I now ask what pressure brings the effective electron mass of SiS2 (I-42d) to 0.48 mₑ, allowing a tolerance of 0.01 mₑ. To find out, I carried out a series of LDA calculations in ABINIT 10.8.3. I did not relax the structures with the method used for the properties but beforehand, with HSE06. Calculations are available only at the following settings: 0, 1.5, 3 and 6 GPa.

At 0 GPa, the starting point, the result is 0.53 mₑ.
I began at one end of the range of settings, and the result there was too high. All remaining candidates lie on the opposite side, so the second run uses 3 GPa. It gives 0.45 mₑ.
Drawing a straight line through the two most recent points, I expect the target at about 1.9 GPa. The nearest setting I can use is 1.5 GPa, giving 0.48 mₑ.
This lies within the tolerance of the target, so I end the search here, after three runs.

The following table gathers the runs described above in the order in which they were made.

| pressure (GPa) | electron mass (mₑ) |
|---|---|
| 0 | 0.53 |
| 3 | 0.45 |
| 1.5 | 0.48 |